We look for the strain along [0001] under uniaxial stress at which GaCuPCl (R3m) has a band gap of 2.388 eV, within 0.010 eV. The runs use GLLB-SC in GPAW. The geometries come from an earlier relaxation with PBE. The calculations are restricted to the settings 0, +1.5, +3 and +4.5 %.

A first calculation at 0 % returns 2.678 eV. The first run, made at the end of the available range, gave too high a value. This leaves the settings on one side only. Of these, +1.5 % is next, and it yields 2.586 eV.

From the last two runs, a straight line puts the target near +4.7 %. Taking the closest setting, +4.5 %, gives 2.382 eV. This meets the target 2.388 eV within the tolerance. The search ends, having taken three runs.